# Searching crystals with the cubic perovskite structure for a target band gap

The target is a band gap of 3.83 eV, within 0.20 eV, and the candidates are 9 crystals with the cubic perovskite structure. Calculations with r2SCAN+SOC in the unnamed code are run for one candidate after another.

For all candidates, the mean atomic mass is available before the search begins. The values are as follows.

```
candidate  mean atomic mass (u)
CsSnI3                      126
CsCdF3                       60
CsPbI3                      144
BaSnO3                       61
CsHgCl3                      88
SrHfO3                       63
KTaO3                        54
CsPbCl3                      89
CsCaF3                       46
```

Previous results for crystals with the cubic perovskite structure point to a common trend, in which candidates with a higher mean atomic mass mostly have a smaller band gap. This trend is used to pick the next candidate. Starting with CsHgCl3, the calculated band gap is 0.00 eV. The result is below the target. The search therefore moves to a crystal with a lower mean atomic mass, CsCaF3 (46 u), which gives 8.01 eV. The last two results, joined by a straight line, meet the target at a mean atomic mass of about 68 u. Of the remaining crystals, SrHfO3 (63 u) is closest. It gives 4.29 eV. The search ends here without a match. Judging by the results so far and the rule that guided the search, the wanted crystal should have a mean atomic mass between 63 u and 88 u, yet none of the untried candidates falls in that range. The closest result came from SrHfO3, at 4.29 eV.